Here I determine, with PBE calculations in VASP 6.6.1, the share of Te replaced by S at which CdTe (zinc blende) has a Poisson's ratio of 0.3486 within 0.0010. I can give results for 0, 25, 50, 75 and 100 % only, since these are the settings at which runs are possible.

The first run, at 0 %, gives 0.3328. The first run uses the setting at one end of the range and gives a value that is too low. Only settings on one side remain, so 25 % comes next. It gives 0.3436.

That moved in the right direction but fell short, so the next run is at 50 %, further on, with 0.3485. With this, the search is done. The result is within the tolerance, and it took three runs.